This section searches for the pressure that gives Na3Sb (Pmm2) a mean nearest-neighbour distance of 3.17 Å, within 0.01 Å, using LDA in CP2K. Only the settings 0, 1, 2 and 4 GPa can be used for runs.

The first run, at 0 GPa, gives 3.22 Å. The next run uses 1 GPa. It was chosen because the value so far is too high and because pressure usually brings the atoms closer together. The result is 3.17 Å. This meets the target within the tolerance, and the search is complete after two runs.